## Matching a required density of states at the Fermi level within a set of crystals with the rock-salt structure

Which of 8 crystals with the rock-salt structure reaches a density of states at the Fermi level of 0.14 states/eV per atom, within 0.02 states/eV per atom, is settled by calculation. With PBEsol in FLEUR MaX-R8.1, the candidates are treated one at a time.

The following table lists the known mean atomic mass of every candidate.

```
candidate  mean atomic mass (u)
MnTe                       91.3
ScSb                       83.4
ZnTe                       96.5
HgTe                      164.1
TiC                        29.9
ScAs                       59.9
ScN                        29.5
CdTe                      120.0
```

Within crystals with the rock-salt structure, earlier results show a higher mean atomic mass mostly paired with a higher density of states at the Fermi level, and this is what guides the choice here.

1. First we calculate ScN, which gives 0.03 states/eV per atom.
2. This is too low, so the next candidate should have a higher mean atomic mass: ScAs, with a mean atomic mass of 59.9 u. It gives 0.13 states/eV per atom.

Its result lies within the tolerance of the target, so this is the crystal sought, found after two runs.